## A target electron affinity among films that contain aluminium

Among 10 films that contain aluminium, we look for one with an electron affinity of 4.6 eV within 0.1 eV. PBEsol calculations in CP2K 2026.2 handle one candidate after the other. A prior relaxation with r2SCAN provides the crystal structures for these calculations. From earlier calculations, the band gap of every candidate is known:

```
candidate           crystal structure    film  band gap (eV)
Al5As3P2(11-20)                   R3m   4.0 Å            2.1
AlGaAsN(11-20)                    R3m   7.1 Å            0.4
AlGa4Sb2As3(11-20)                R3m   4.1 Å            1.4
LaAlO3(11-20)                    R-3c  10.7 Å            3.5
Al2SbAs(11-20)                   P3m1  12.5 Å            1.0
Al4GaSb5(100)                    Imm2   4.4 Å            1.4
Al2In3As3P2(010)                   Cm   6.2 Å            0.6
AlGa2InP4(010)                     Cm   7.8 Å            1.7
Al3SbPN(010)                       Cm   3.6 Å            1.7
Al2GaAs2P(11-20)                 P3m1   5.9 Å            0.4
```

In earlier results, films that contain aluminium whose band gap is larger mostly show an electron affinity that is smaller. The choice of candidates relies on this.

We start with Al2GaAs2P(11-20), whose electron affinity comes out as 4.9 eV.

The result exceeds the target. We pick Al2SbAs(11-20), with a larger band gap of 1.0 eV, and obtain 3.9 eV.

From a straight line through the last two points, the target lies at a band gap near 0.6 eV. The nearest remaining crystal, Al2In3As3P2(010) at 0.6 eV, returns 4.7 eV.

This is the crystal the search looks for, so the search stops.